This section looks for the biaxial strain in the (100) plane that gives Si2GeC (I-42d) an in-plane stress of −1.862 GPa, allowing a tolerance of 0.400 GPa. The calculations were carried out with PET-OMat-S in UPET 0.3.1. For this part of the report, the only settings that could be modelled were -1.5, -0.75, +0.75 and +1.5 %.

The first run, at +0.75 %, gives 1.763 GPa. It is known that more stretching needs more tensile stress. As the result up to this point was too high, this pointed towards −1.5 %, which gave −3.775 GPa. A straight line through the last two runs reaches the target at about −0.72 %. The nearest available setting is −0.75 %, which gives −1.853 GPa. This is within the tolerance, so the search ended here.